A search among crystals that contain manganese for a prescribed transverse speed of sound

This search examines 11 crystals that contain manganese for a transverse speed of sound of 2.447 km/s, with a tolerance of 0.070 km/s. Each candidate is calculated individually with SevenNet-0, using SevenNet.

The mean atomic mass of each candidate is already known and is listed below.

| candidate | mean atomic mass (u) |
|---|---|
| MnCr4FeS8 (F-43m) | 41 |
| Mn2ZnCoF8 (P2/m) | 32 |
| MnFe2Ni (P3m1) | 56 |
| LiMn2Se4 (spinel) | 62 |
| MnFe7Pt8 (Cmmm) | 125 |
| MnFeCoNi5 (Pmmm) | 58 |
| Mn3CoB4 (Pm) | 33 |
| VMnAs2 (P-3m1) | 64 |
| HfVMnOs (F-43m) | 119 |
| MnNi2Pd3Ge3 (Amm2) | 79 |
| MnFeNi9Pt (P4mm) | 70 |

Since earlier results for crystals that contain manganese show a lower transverse speed of sound mostly where the mean atomic mass is higher, the candidates are chosen with this in view. The first candidate is Mn3CoB4, with a calculated transverse speed of sound of 3.300 km/s. The value is above the target. A higher mean atomic mass is therefore sought, and MnFeNi9Pt (70 u) is calculated next, giving 2.429 km/s. It is thus the crystal that was sought, and the search ends here.